**Screening crystals of space group C222 that contain oxygen by volume per atom**

Of 9 crystals of space group C222 that contain oxygen, I want the one whose volume per atom is 17.4 Å³, within 0.2 Å³. Calculations with LDA in CP2K are done for one candidate at a time. The candidates and their known mean atomic masses are:

\begin{tabular}{lr}
\hline
candidate & mean atomic mass (u) \\
\hline
Ge2SnO6 & 40 \\
ZrSi2O6 & 27 \\
Si2GeO6 & 25 \\
TiSi2O6 & 22 \\
GeC2O6 & 21 \\
Si2CO6 & 18 \\
Ti2GeO6 & 29 \\
TiGe2O6 & 32 \\
Si2SnO6 & 30 \\
\hline
\end{tabular}

For crystals of space group C222 that contain oxygen, those whose mean atomic mass is higher have mostly had a volume per atom that is larger as well, according to earlier results. That guides which candidate comes next.

1. I start with Si2GeO6, which gives 14.1 Å³.
2. Since the value is too low, a higher mean atomic mass is needed. TiGe2O6 has 32 u and gives 16.9 Å³.
3. The result is below the target. I turn to a crystal with a higher mean atomic mass, Ge2SnO6 (40 u), which gives 17.3 Å³.

This is the crystal that was looked for, so the search ends here.